**Selection of a crystal with a given effective hole mass from a set of crystals of four elements**

Which of 10 crystals of four elements has an effective hole mass of 0.7 mₑ, to within 0.1 mₑ, is determined by calculating one candidate after another with r2SCAN+rVV10 in VASP 6.6.1. The structures used here were obtained from a previous relaxation with PBEsol.

Earlier calculations provide the band gap of every candidate, as summarised in the table below.

```
candidate	band gap (eV)
CsCSN (Pnma)	4.6
Sc2GaInS6 (Cm)	1.8
Y2ScInN4 (R3m)	1.2
YAl2InN4 (P-42m)	1.8
YScGaN3 (Imm2)	1.4
AlGa3AsP3 (Cm)	1.7
Mg2SiGeN4 (P2_1)	4.0
ScTaGe2O6 (Pmm2)	1.9
AuAsP2O7 (C2)	2.4
ZnGa2GeO6 (I4/m)	0.5
```

In earlier results for crystals of four elements, the band gap and the effective hole mass mostly increase together. This relation, limited to crystals of four elements, served as a guide in the search.

The first candidate is YScGaN3, for which an effective hole mass of 0.5 mₑ is obtained. As the value falls short of the target, a candidate with a larger band gap is chosen, namely AlGa3AsP3 (1.7 eV), which yields 0.2 mₑ. For AlGa3AsP3, the deviation from the target increased rather than decreased, indicating that the band gap does not fully account for the result. The search proceeds nonetheless. A crystal with a larger band gap is required because the result lies below the target. AuAsP2O7, with a band gap of 2.4 eV, is calculated next and gives 2.1 mₑ. From a linear estimate, a band gap of about 1.9 eV is expected to give the target. The calculation is therefore performed for ScTaGe2O6 (1.9 eV), the closest remaining candidate, giving 0.6 mₑ. This crystal is thus the one sought, and no further candidates were calculated. In total, four runs were made.